# A search for a given mean nearest-neighbour distance among crystals that contain lanthanum

Using UPET 0.3.1 with PET-OMat-S, candidates from 11 crystals that contain lanthanum are calculated one by one until the mean nearest-neighbour distance matches 2.5523 Å within 0.0600 Å. The mean atomic mass of each candidate is already known and is listed below:

```
candidate           mean atomic mass (u)
LiLaVAs2 (Pmmm)                     69.3
Ca2LaFeO6 (R-3)                     37.1
La3Ga (Cu3Au type)                 121.6
LaRu2SbO6 (R3)                      55.9
La2Sb (I4/mmm)                     133.2
La2AuPt3Sn4 (Amm2)                 153.5
La4Zr2HfO12 (R-3)                   58.3
La2FeO4 (I4/mmm)                    56.8
La3Al (Cu3Au type)                 110.9
LaCu2Si2 (I4/mmm)                   64.4
LaGa3 (Cu3Au type)                  87.0
```

Earlier results for crystals that contain lanthanum show that those with a higher mean atomic mass mostly have a larger mean nearest-neighbour distance, and this guides the choice.

As a first candidate, LiLaVAs2 gives 2.7053 Å.

That is too high, so the next candidate should have a lower mean atomic mass: La4Zr2HfO12, with 58.3 u. It gives 2.1492 Å.

Drawing a straight line through the last two results gives a mean atomic mass of about 66.3 u. The closest remaining candidate is LaCu2Si2, at 64.4 u, which gives 2.5812 Å.

The search among the candidates therefore ends with this crystal, whose result lies within the tolerance.